Selecting among crystals that contain germanium by density

Which of 12 crystals that contain germanium has a density of 6.03 g/cm³, within 0.20 g/cm³? Calculations in the unnamed code with r2SCAN answer this, one candidate after another. The mean atomic mass of all candidates is already available. It is listed below.

```
candidate,mean atomic mass (u)
MgZnGeSnO6 (R3),38
GeSb2Te4 (R-3m),118
Au8GePb3 (P-4m2),189
ZrHfSiGe (Pmma),93
CaGePb (half-Heusler),107
Ti4Co7Ge6 (Im-3m),61
Si2Ge3C (P3m1),48
Sr5CaGeSnO2 (Amm2),70
Si4Ge5Sn (I-4m2),59
BeCu2GeTeSe3 (P1),72
Si5Ge5C2 (P3m1),44
Si4Ge3C (P3m1),43
```

Earlier results for crystals that contain germanium help here. In them, mean atomic mass and density mostly increase together. The choice of candidate follows from this.

The search begins with GeSb2Te4, which gives 6.56 g/cm³.

The result is too high. The search moves to a lower mean atomic mass. The next candidate is CaGePb, at 107 u. It yields 5.83 g/cm³.

This is within the tolerance of the target. This crystal is the one we were looking for.